The question was at which strain along [100] under uniaxial stress HfVO4 (I4_1md) would have a volume per atom of 11.20 Å³, to within 0.01 Å³. Calculations with r2SCAN in VASP were used to answer it. We were able to run the calculations at 0, +0.5, +1 and +1.5 % and at no other settings.

The first setting tried was 0 %, and the result was 11.11 Å³. At this point the value was too low. From physics, stretching a crystal usually gives it more volume. Following this, +0.5 % was run next and gave 11.16 Å³.

From a straight line through the two most recent runs, the target lay at about +0.90 %. The next run was made at +1 %, the nearest available setting, and gave 11.20 Å³. Since this lay within the tolerance, no further runs were needed, and three runs had been made in total.